Matching a target band gap within a set of crystals that contain arsenic

The question is which of 10 crystals that contain arsenic reaches a band gap of 1.06 eV within 0.04 eV. Calculations with AM05 in Elk 10.4.9 address one candidate at a time. Before these calculations, all structures had been relaxed with PBE.

Known mean atomic mass for all candidates:

| candidate | mean atomic mass (u) |
|---|---|
| CaMgAsBr (Pmm2) | 55 |
| AlGa2As3 (P3m1) | 65 |
| Al2In2As3P (Pmm2) | 67 |
| GaAs (wurtzite) | 72 |
| InBSbAs (Pmm2) | 81 |
| In2SbAs (R3m) | 107 |
| GaAs (rock salt) | 72 |
| In4As3P (Pmm2) | 89 |
| CaMgAsI (Pmm2) | 67 |
| In2SbAs (P3m1) | 107 |

Among crystals that contain arsenic, a higher mean atomic mass mostly goes with a smaller band gap, according to earlier results. The search uses this.

1. In4As3P is calculated first: 0.00 eV.
2. Below target. CaMgAsBr, whose mean atomic mass is lower at 55 u, gives 1.04 eV.

This crystal is the one sought. Search complete.